Target for VWTe3Se (P3m1): volume per atom of 24.60 Å³, tolerance 0.09 Å³. The setting varied is biaxial strain in the (0001) plane. Calculations use rev-vdW-DF2 in VASP. The grid of settings is fixed at -1.2, 0, +1.2 and +2.4 %, so every run has to use one of these.

Run 1: 0 %, result 24.00 Å³.

As stretching a crystal usually gives it more volume, a value that is too low calls for a step toward +1.2 %. That run gives 24.42 Å³.

Moving further in the same direction, to +2.4 %: 24.85 Å³.

No setting meets the target. +1.2 % and +2.4 % are neighbours, and 24.60 Å³ lies between their results, but neither result is within tolerance. The closest is +1.2 % at 24.42 Å³. A straight line between the two results reaches 24.60 Å³ at about +1.7 %.